The question addressed here is which biaxial strain in the (010) plane gives Cu5AgSn2 (Pm) a density of 9.15 g/cm³, with a tolerance of 0.02 g/cm³. The answer is obtained from PET-MAD-S 1.6 calculations in UPET. Runs can be carried out at -2, -1, 0, +1 and +2 % only.

The first run, at 0 %, gives 9.25 g/cm³. The present value is too high. As stretching a crystal usually lowers its density, the appropriate next setting is +2 %. The calculation at this setting gives 9.07 g/cm³. A straight line through the last two runs reaches the target at about +1.1 %. The nearest available setting is +1 %, which gives 9.16 g/cm³. As this lies within the tolerance, the search terminates here.